# Finding a crystal with a chosen formation energy among crystals of space group Fm-3m

The task is to pick from 10 crystals of space group Fm-3m the one whose formation energy comes within 0.1000 eV/atom of -2.8321 eV/atom. Calculations with PBEsol in SIESTA 5.4.2 are run for one candidate at a time.

From earlier calculations we have the mean nearest-neighbour distance for each candidate. These values are shown below.

| candidate | mean nearest-neighbour distance (Å) |
|---|---|
| YNbCd2O6 | 2.17 |
| RbKW2O6 | 2.13 |
| SnPb3 | 3.39 |
| Ba2TiNbO6 | 2.18 |
| LaAl2BiO6 | 2.04 |
| Na3GaF6 | 2.12 |
| Na2PtH6 | 1.85 |
| Cu7Rh | 2.54 |
| Li3La | 3.21 |
| Sr2TiRuO6 | 2.11 |

Earlier results give a useful hint here. For crystals of space group Fm-3m, a larger mean nearest-neighbour distance mostly goes together with a higher formation energy, so we can use the mean nearest-neighbour distance of each candidate to guide the choice.

We start with Li3La, for which the calculation gives 0.2178 eV/atom.

Since the result is too high, we choose Sr2TiRuO6, whose mean nearest-neighbour distance of 2.11 Å is smaller. The calculation gives -2.7490 eV/atom.

This is the crystal we were looking for, and it took two runs to find it.